### Adjusting biaxial strain in the (11-20) plane to set the mean nearest-neighbour distance of YRu3Si2 (P6/mmm)

Calculations with MACE-MPA-0 in MACE were used to find the biaxial strain in the (11-20) plane at which the mean nearest-neighbour distance of YRu3Si2 (P6/mmm) came to 2.5259 Å, to within 0.0020 Å. Runs were available for -1.5, -1, -0.5 and 0 %, and only for these.

The search began at 0 %, which gave 2.5507 Å. −1 % was run next and gave 2.5317 Å. It lay on the side indicated by physics, since stretching a crystal usually moves its atoms apart and the value so far had been too high.

A straight line through the last two runs reached the target at about −1.31 %. The nearest available setting was −1.5 %, which gave 2.5222 Å. Neither −1.5 % nor −1 % gave a result within the tolerance, although the target of 2.5259 Å lay between their results and no available setting lay between them. The closest result was 2.5222 Å, for −1.5 %. A straight line between the two results reached the target at about −1.31 %.